At which share of S replaced by Se does the density of Ba2CoCu2S2O2 (I4/mmm) come to 6.28 g/cm³, within 0.03 g/cm³? We answer this with PBEsol runs in the unnamed plane-wave code. The only settings we can calculate are 0, 25, 50, 75 and 100 %.

We start at 25 % and get 6.45 g/cm³. That is too high, and one run does not show which way to go. A second run at 75 % gives 6.72 g/cm³.

The last change takes us further off. A run at 0 %, on the other side, yields 6.30 g/cm³. This meets the target of 6.28 g/cm³, so no further runs are needed.